## Searching among crystals of space group P4/mmm that contain aluminium for a chosen maximum zone-centre phonon frequency without LO shift

Here we search among 11 crystals of space group P4/mmm that contain aluminium for a crystal with a maximum zone-centre phonon frequency without LO shift of 324 cm⁻¹, give or take 3 cm⁻¹. Each candidate is calculated separately with PBE in GPAW 26.7.0.

Earlier calculations have already provided the mean nearest-neighbour distance for every candidate, as shown in the table below.

<table>
<tr><th>candidate</th><th>mean nearest-neighbour distance (Å)</th></tr>
<tr><td>Al5Co</td><td>2.6426</td></tr>
<tr><td>Al3Ag</td><td>2.8618</td></tr>
<tr><td>AlCo2Mo</td><td>2.5034</td></tr>
<tr><td>AlFeCo2</td><td>2.4647</td></tr>
<tr><td>Al2CuIr</td><td>2.5975</td></tr>
<tr><td>ScAlN2</td><td>2.1631</td></tr>
<tr><td>TaAl</td><td>2.8336</td></tr>
<tr><td>VAl</td><td>2.6679</td></tr>
<tr><td>NbAlCo2</td><td>2.5274</td></tr>
<tr><td>Al2Cu</td><td>2.5199</td></tr>
<tr><td>Al2CuRh</td><td>2.6014</td></tr>
</table>

To choose among the candidates, we rely on earlier results for crystals of space group P4/mmm that contain aluminium. In those, a larger mean nearest-neighbour distance has mostly been accompanied by a lower maximum zone-centre phonon frequency without LO shift.

To get started, we calculate NbAlCo2 and obtain 338 cm⁻¹.

The result is too high. Following our rule, we turn to Al2CuIr, which has a larger mean nearest-neighbour distance of 2.5975 Å, and obtain 379 cm⁻¹.

For Al2CuIr the rule of thumb fails, since the value moved away from the target. We keep in mind that the mean nearest-neighbour distance is not all that counts and continue. Since the result is too high, the next candidate should have a larger mean nearest-neighbour distance. VAl, at 2.6679 Å, gives 324 cm⁻¹.

Since this result falls within the tolerance, we have found the crystal that matches 324 cm⁻¹, after three runs.